I want the density of Hf2TiNb2C5 (I4mm) to come to 9.573 g/cm³, within 0.010 g/cm³, and I search for the pressure that achieves this with PET-OMat-S calculations in UPET. Keep in mind that the calculations cover just 0, 2, 4, 6 and 8 GPa. Values in between were not computed.

The first calculation is at 0 GPa. It gives 9.286 g/cm³. The value so far is too low. Since pressure raises the density, I know which side to search on, and I try 4 GPa next. It gives 9.431 g/cm³.

By a straight line through the two most recent points, the target lies at about 7.9 GPa. At 8 GPa, the closest setting I can use, I get 9.569 g/cm³. This meets the target of 9.573 g/cm³ within the tolerance, and the search stops.